Among 13 films that contain selenium, the search is for a crystal with an ionisation energy of 6.03 eV, within 0.06 eV, and the candidates are taken one by one and calculated with PBE using GPAW.

As a starting point, the table below collects the band gap of each candidate, as obtained in earlier calculations.

```
candidate         crystal structure    film  band gap (eV)
Cd4Se3S(010)                     Cm   8.7 Å           1.58
ZnSe2(110)                     Pa-3   4.5 Å           1.05
NaBiTeSe(11-20)                 R3m   8.7 Å           1.38
Sn2Sb2Se5(010)                   Cm  11.8 Å           0.94
Zn3Be3Se2S4(010)                 Cm  16.8 Å           2.73
Zn2CdSe3(010)                  Imm2  12.5 Å           1.36
Ge5Te3SeS(010)                   Cm   4.1 Å           0.89
Zn2TeSe(11-20)                  R3m   6.3 Å           1.74
KNaSe(100)                     Pnma   8.1 Å           1.70
BiSb3Te4Se2(010)                 Cm   6.3 Å           0.62
SnPb4Te4Se(100)                Imm2   9.1 Å           0.67
Zn2SeS(11-20)                   R3m   4.0 Å           2.61
SnPbSe2(100)                 P4/nmm   6.5 Å           0.53
```

For films that contain selenium, earlier results indicate that a larger band gap mostly comes with a higher ionisation energy. This relation is used to direct the search.

The search begins with Sn2Sb2Se5(010), whose ionisation energy comes out as 4.72 eV. The result is too low, so a candidate with a larger band gap is needed, and Zn2SeS(11-20), at 2.61 eV, gives 5.98 eV. This crystal thus meets the target of 6.03 eV, which concludes the search.